The biaxial strain in the (100) plane required for a given density of Al2GaIn3Sb6 (Cm)

Calculations with PBEsol in VASP are used to find the biaxial strain in the (100) plane at which the density of Al2GaIn3Sb6 (Cm) comes to 5.217 g/cm³, allowing a deviation of 0.008 g/cm³. Calculations can be performed only at the following settings: -0.8, 0, +0.8 and +1.6 %.

The first run, at +1.6 %, gives 5.107 g/cm³. The value obtained so far is too low. Since stretching a crystal usually lowers its density, the next run is made at +0.8 %, which gives 5.164 g/cm³.

According to a straight line through the last two points, the target lies at about +0.06 %. Of the available settings, 0 % is nearest. It yields 5.220 g/cm³. The deviation from the target is within the tolerance, and the search ends here.